Crystals that contain indium: selection by volume per atom

For 14 crystals that contain indium, the question is which one reaches a volume per atom of 17.65 Å³ within 0.80 Å³. One candidate after another is calculated with MACE-MPA-0, using MACE. The mean atomic mass is already known for every candidate and is listed below.

```json
[
  {"candidate": "AlIn2Sb2P", "structure": "Imm2", "mean atomic mass (u)": 88.52},
  {"candidate": "InAg3Bi2O6", "structure": "C2/m", "mean atomic mass (u)": 79.37},
  {"candidate": "Cr4InAuS8", "structure": "F-43m", "mean atomic mass (u)": 55.45},
  {"candidate": "AlInB2N4", "structure": "P3m1", "mean atomic mass (u)": 27.43},
  {"candidate": "GaInSe3", "structure": "R32", "mean atomic mass (u)": 84.29},
  {"candidate": "AlGaIn2N4", "structure": "P3m1", "mean atomic mass (u)": 47.80},
  {"candidate": "GaIn2FeTe6", "structure": "P-6m2", "mean atomic mass (u)": 112.08},
  {"candidate": "YGa2InN4", "structure": "I-4m2", "mean atomic mass (u)": 49.90},
  {"candidate": "ScAl4Ga2InO12", "structure": "P1", "mean atomic mass (u)": 29.96},
  {"candidate": "InAu9SnSb", "structure": "P4mm", "mean atomic mass (u)": 177.34},
  {"candidate": "Sc6InSnC2", "structure": "Fm-3m", "mean atomic mass (u)": 52.73},
  {"candidate": "AlGaIn2Sb4", "structure": "Amm2", "mean atomic mass (u)": 101.67},
  {"candidate": "In5BP3N3", "structure": "Cm", "mean atomic mass (u)": 59.99},
  {"candidate": "AlIn", "structure": "CsCl type", "mean atomic mass (u)": 70.90}
]
```

Among crystals that contain indium, a higher mean atomic mass has mostly gone with a larger volume per atom in earlier results. The choice of candidate follows this. As a starting point, GaInSe3 is calculated, giving a volume per atom of 24.32 Å³. Since the result exceeds the target, the next candidate is YGa2InN4, with a lower mean atomic mass of 49.90 u. Its result is 12.15 Å³. A linear estimate puts the target at a mean atomic mass of about 65.44 u. Of the remaining crystals, In5BP3N3 is nearest, at 59.99 u, and it yields 18.36 Å³. Since its value falls within the tolerance, this crystal is the one sought.